### Finding a wanted Debye temperature within crystals that contain beryllium

The target was a Debye temperature of 282 K, within 20 K, among 10 crystals that contain beryllium. Calculations used PBEsol in VASP, one candidate at a time. For reference, the candidates' mean nearest-neighbour distances from earlier calculations were as follows.

<table>
<tr><th>candidate</th><th>structure</th><th>mean nearest-neighbour distance (Å)</th></tr>
<tr><td>Be4CdTe5</td><td>I-4m2</td><td>2.477</td></tr>
<tr><td>Be2TeSe</td><td>P-4m2</td><td>2.298</td></tr>
<tr><td>Be4Se3S</td><td>P-43m</td><td>2.160</td></tr>
<tr><td>Zn2BeCd3S6</td><td>P3m1</td><td>2.334</td></tr>
<tr><td>BeS</td><td>wurtzite</td><td>2.095</td></tr>
<tr><td>Be5Pt</td><td>F-43m</td><td>2.217</td></tr>
<tr><td>BeCd2Se3</td><td>P3m1</td><td>2.429</td></tr>
<tr><td>Zn3BeS4</td><td>P3m1</td><td>2.236</td></tr>
<tr><td>ZnBeCdTe3</td><td>Cc</td><td>2.528</td></tr>
<tr><td>Mg3Be2Se4S</td><td>I-4m2</td><td>2.381</td></tr>
</table>

For crystals that contain beryllium, earlier results indicated that the Debye temperature was mostly lower when the mean nearest-neighbour distance was larger. Candidates were picked on that basis.

The first candidate was ZnBeCdTe3, with a calculated Debye temperature of 222 K. The result lay below the target. The next candidate, Be4CdTe5, had a smaller mean nearest-neighbour distance (2.477 Å) and gave 276 K. It matched 282 K within the tolerance, which identified it as the crystal looked for. The search took two runs.